This search runs through 10 crystals of space group P-3m1 to find a lattice thermal conductivity at 300 K of 22 W/(m K), allowing 1 W/(m K). Calculations with PET-MAD-S 1.6 in UPET 0.3.1 are done for one crystal at a time. Values of the Debye temperature from earlier calculations are given below for all candidates.

| candidate | elastic Debye temperature (K) |
|---|---|
| Sc2AlN3 | 934.75 |
| CaCd2As2 | 263.38 |
| YAl2N3 | 792.40 |
| Sc2InN3 | 683.07 |
| Ba3ZrSn2O9 | 525.90 |
| Ba3TiSn2O9 | 546.95 |
| AlGa2N3 | 805.47 |
| BaCd2As2 | 231.51 |
| Lu2InN3 | 449.78 |
| Ba3HfSn2O9 | 504.68 |

The choice is guided by earlier results for crystals of space group P-3m1. In these, a higher Debye temperature mostly accompanies a higher lattice thermal conductivity at 300 K.

AlGa2N3 is calculated first and gives a lattice thermal conductivity at 300 K of 11 W/(m K). This is too low, so a crystal with a higher Debye temperature is next: Sc2AlN3, with 934.75 K. It gives 23 W/(m K). The target was 22 W/(m K). This crystal meets it within the tolerance, so the search stops here.